Screening films that contain platinum for maximum atomic spin moment

Among 13 films that contain platinum, one with a maximum atomic spin moment of 1.87 μB, to within 0.08 μB, is sought. Each candidate is calculated in turn with PBEsol in FLEUR MaX-R8.1. Earlier calculations provide the density of states near the Fermi level of all candidates. They are listed here.

| candidate | crystal structure | film | DOS within 0.2 eV of the Fermi level (states/eV per atom) |
|---|---|---|---|
| Zn2Co3Pt15(111) | – | 11 Å, Zn at the surface | 1.29 |
| Fe6AuPt(111) | – | 8 Å, Au at the surface | 1.10 |
| Fe2Pt3Si(110) | – | 11 Å, Si at the surface | 0.57 |
| FeNi3Pt(100) | – | 7 Å, Pt at the surface | 1.38 |
| Fe6NiPt(111) | – | 8 Å, Ni at the surface | 1.26 |
| Co2NiPt(001) | – | 9 Å, Ni at the surface | 1.33 |
| Co2PdPt(001) | – | 9 Å, Pd at the surface | 1.28 |
| FeNi2Pt(110) | Pmmm | 8.4 Å | 1.09 |
| MnFePt2(110) | – | 8 Å, Mn at the surface | 0.86 |
| Ni2CuPt(001) | – | 8 Å, Pt at the surface | 1.42 |
| MnFe2Pt3(110) | – | 11 Å, Mn at the surface | 0.81 |
| Co2PtIr(001) | – | 9 Å, Ir at the surface | 1.40 |
| Fe2NiPt(110) | Pmmm | 4.2 Å | 1.12 |

Among films that contain platinum, a higher density of states near the Fermi level has mostly gone with a smaller maximum atomic spin moment in earlier results. The search uses this to pick the next candidate.

1. The first candidate is Ni2CuPt(001), with a maximum atomic spin moment of 0.37 μB.
2. The target lies above this value, so FeNi2Pt(110), at a lower density of states near the Fermi level of 1.09 states/eV per atom, is calculated next: 3.00 μB.
3. A straight line through the last two points suggests a density of states near the Fermi level of about 1.23 states/eV per atom, so Fe6NiPt(111), with 1.26 states/eV per atom, is next. It gives 2.81 μB.
4. Since the value is above the target, Co2PtIr(001) is chosen for its higher density of states near the Fermi level of 1.40 states/eV per atom. Its result is 1.82 μB.

This is the crystal sought. The search took four runs.